We determine the biaxial strain in the (001) plane at which the mean nearest-neighbour distance of SnPbSeS (Pmm2) reaches 2.8592 Å, within 0.0020 Å, using PBE calculations in GPAW. Calculations are available only at -2.25, -1.5, -0.75 and 0 %.

The calculation at 0 %, the starting point, gives 2.8830 Å. It is known that stretching a crystal usually moves its atoms apart. As the result was too high, the search moved to −1.5 % and obtained 2.8601 Å. This result lies within the tolerance, which ends the search after two runs.